Which pressure brings IrSn2 (fluorite) to the desired volume per atom

At which pressure does the volume per atom of IrSn2 (fluorite) reach 21.5 Å³, within 0.1 Å³? To answer this I ran calculations with SevenNet-l3i5 in SevenNet. Please keep in mind that the runs are restricted to 0, 1, 2 and 4 GPa.

At 0 GPa, the first calculation gave 22.2 Å³. It is known that pressure lowers the volume per atom. As the value was too high, the next run used 1 GPa, and the result was 22.0 Å³.

A linear estimate from the last two runs places the target at about 3.5 GPa. I ran the nearest available setting, 4 GPa, and obtained 21.5 Å³. As this is within the tolerance, no further runs were needed. The search took three runs in total.